Searching among crystals that contain gallium for a target band gap

The task is to find, among 9 crystals that contain gallium, a crystal whose band gap is 0.261 eV, within 0.040 eV. Each candidate is calculated in turn with rVV10 as implemented in Quantum ESPRESSO 7.5. The calculations start from structures that had been relaxed with PBE+D3(BJ).

The following table gives the mean atomic mass, which is known for all candidates.

| candidate | structure | mean atomic mass (u) |
|---|---|---|
| Ga4Se3S | P3m1 | 68.5 |
| GaInSeS | P-6m2 | 73.9 |
| Ga3Se3N | P-62m | 65.7 |
| GaInSe2 | P-3m1 | 85.6 |
| GaInTeSe | P-3m1 | 97.8 |
| GaInS2 | P-3m1 | 62.2 |
| GaInTe2 | P-3m1 | 109.9 |
| Ga4TeSeS2 | P3m1 | 68.7 |
| ScGaCl6 | R3 | 40.9 |

Among crystals that contain gallium, a higher mean atomic mass has mostly gone together with a smaller band gap in earlier results, and the choice of candidates is guided by this. Starting with GaInSeS, we obtain a band gap of 0.472 eV. Since the result is too high, the next candidate should have a higher mean atomic mass. We choose GaInSe2, with 85.6 u, and obtain 0.258 eV. With this result, the crystal sought has been found, after two runs in total.